Calculations with EAM in LAMMPS 22 Jul 2025 were run one candidate at a time to find which of 12 crystals of space group R-3m that contain copper had a longitudinal speed of sound of 4.879 km/s, within 0.050 km/s.

We started from the mean nearest-neighbour distance of the candidates, which earlier calculations had already provided, as given below.

| candidate | mean nearest-neighbour distance (Å) |
|---|---|
| Co2Cu3 | 2.517 |
| Cu3Pb | 2.604 |
| CuAg | 2.743 |
| CoCu2Ag | 2.561 |
| CoCu3 | 2.534 |
| CoNi2Cu2 | 2.503 |
| Co2Ni2Cu | 2.493 |
| Cu3Ag2 | 2.619 |
| CoCu | 2.523 |
| Zr2FeCu3 | 2.594 |
| Cu6Pt | 2.551 |
| Cu4Pt | 2.552 |

Among crystals of space group R-3m that contain copper, earlier results indicated that the longitudinal speed of sound was mostly lower where the mean nearest-neighbour distance was larger. The search was guided by this. The first candidate was Cu6Pt, whose longitudinal speed of sound came out at 4.146 km/s. The value fell short of the target, so the search turned to a crystal with a smaller mean nearest-neighbour distance, CoNi2Cu2 at 2.503 Å. The result was 5.169 km/s. A linear estimate based on the last two results gave a mean nearest-neighbour distance of about 2.517 Å. Co2Cu3, with 2.517 Å, came nearest of the candidates left and gave 4.910 km/s. This was the crystal we had been looking for, and the search ended there.